We seek the pressure at which GaTe (P6_3/mmc) attains a mean nearest-neighbour distance of 2.4958 Å, within 0.0040 Å, using LDA calculations in SIESTA 5.4.2. Calculations are, however, available only at 0, 2, 4, 6 and 8 GPa, so the answer must be drawn from these settings alone.

Starting at 0 GPa, one obtains 2.5366 Å.

4 GPa is the setting taken next. The reasoning is straightforward: the value is at present too high, and pressure usually brings the atoms closer together. At 4 GPa the calculation gives 2.4936 Å.

This falls within the tolerance, and the search concludes after two runs.